**Adjusting share of Ga replaced by In to reach a chosen mean nearest-neighbour distance in Ga5As3P2 (Imm2)**

The mean nearest-neighbour distance of Ga5As3P2 (Imm2) should come to 2.48 Å (tolerance 0.01 Å). The share of Ga replaced by In is varied, and each setting is calculated with PBE+D3(BJ) in CP2K. The available settings are 0, 40, 60, 80 and 100 %, and no others can be run.

Starting at 40 %, the calculation gives 2.44 Å. Since the value is too low and the trend is unknown, a test run follows at 60 %: 2.48 Å. This meets the target of 2.48 Å. Search ends.